### Target density of In4SbP2N (R3m): determination of the biaxial strain in the (0001) plane

Calculations with WC in SIESTA 5.4.2 determine the biaxial strain in the (0001) plane at which the density of In4SbP2N (R3m) comes to 5.427 g/cm³, within 0.005 g/cm³. The accessible settings are limited to -0.5, 0, +0.5 and +1 %.

Starting at 0 % gives 5.390 g/cm³. The value so far is too low. Since stretching a crystal usually lowers its density, the next setting is −0.5 %, which gives 5.425 g/cm³. This meets the target within the tolerance, and no further runs are needed.